## Protocol: selecting one of the films that contain iodine by its electron affinity

Which of 8 films that contain iodine has an electron affinity of 5.41 eV, within 0.08 eV? I calculate the electron affinity candidate by candidate with HSE03 in VASP. Before these calculations, I had relaxed the crystal structures with PBEsol.

Known values of the band gap, from earlier calculations, for each candidate:

| candidate | crystal structure | film | band gap (eV) |
|---|---|---|---|
| CuI(110) | zinc blende | 10.5 Å | 2.709 |
| RbI(001) | – | 8 Å, Rb at the surface | 4.565 |
| KI(001) | – | 8 Å, K at the surface | 4.495 |
| Tl3IBr2(11-20) | P-6m2 | 4.5 Å | 3.153 |
| TlI(001) | – | 8 Å, Tl at the surface | 3.679 |
| LiI(110) | – | 10 Å, Li at the surface | 4.306 |
| Cs2SnI6(111) | Fm-3m | 20.0 Å | 0.766 |
| Li3Ag2I5(110) | – | 10 Å, Ag at the surface | 2.622 |

I guide the choice by a trend seen in earlier results for films that contain iodine: those with a larger band gap mostly have a smaller electron affinity. My first calculation is for LiI(110). It gives 1.90 eV. The last value is too low. I continue with Cs2SnI6(111), whose band gap of 0.766 eV is smaller, and get 5.36 eV. This is the crystal sought. The search is complete.